This section searches 10 films with (010) faces that contain oxygen for an electron affinity of 6.685 eV ± 0.100 eV. Calculations use LDA in GPAW, one candidate at a time. All structures had been relaxed beforehand using PBEsol. For each candidate, the band gap from earlier calculations is listed below.

```
candidate        crystal structure                     film  band gap (eV)
K3Se2Cl3O7(010)                  –   8 Å, Se at the surface           2.32
GaHO2(010)                    Pnma                    6.0 Å           2.89
ZrHfSeO3(010)                    –  10 Å, Se at the surface           1.82
Ge2N2O(010)                 Cmc2_1                   11.6 Å           1.90
ZrHfSO3(010)                     –   10 Å, S at the surface           2.27
HfO2(010)                 P2_12_12                    5.1 Å           3.03
ZnCdO2(010)                 Pmc2_1                   12.0 Å           0.45
GeSnO4(010)                   Cmmm                    6.6 Å           1.28
ZrTiPb2O6(010)                Amm2                   16.0 Å           2.32
K3S2Cl3O7(010)                   –    8 Å, S at the surface           3.31
```

Trend used for selection, valid for films with (010) faces that contain oxygen: a larger band gap usually goes with a smaller electron affinity, according to earlier results. For K3S2Cl3O7(010), the first candidate, the calculation gives 3.027 eV. The result falls short of the target. The next choice, GeSnO4(010), has a smaller band gap of 1.28 eV and gives 6.725 eV. This crystal fits the search, which ends after two runs.